The aim was to find which of 9 crystals of four elements had a minimum direct gap of 2.1 eV, within 0.1 eV. The minimum direct gap was calculated for one candidate at a time with PBE0@PBE in GPAW 26.7.0. Structure relaxation had been done earlier with PBE+D3(BJ). The candidates and their known mean atomic masses are listed below.

\begin{tabular}{lrr}
\hline
candidate & structure & mean atomic mass (u) \\
\hline
K4SrSe2F2 & P4/mmm & 48.88 \\
W2Mo2TeSe7 & Pm & 103.33 \\
ZrHfSnSe6 & P3m1 & 95.81 \\
ZrHf2Se4S2 & Cm & 92.02 \\
WMoTe2S2 & P3m1 & 99.85 \\
Sb4Se3SI4 & Pm & 105.30 \\
Al2Ga5InTe8 & P3m1 & 96.14 \\
Bi2Sb2Te3S3 & Cm & 114.05 \\
W2Mo2SeS7 & Pm & 71.91 \\
\hline
\end{tabular}

Among crystals of four elements, a higher mean atomic mass had mostly gone with a smaller minimum direct gap in earlier results. The search used this as a guide, within crystals of four elements only.

The first candidate was Al2Ga5InTe8, with a calculated minimum direct gap of 1.8 eV. Below target, so the search moved to a lower mean atomic mass: ZrHf2Se4S2 (92.02 u) gave 2.1 eV. This crystal met the target, so the search stopped here.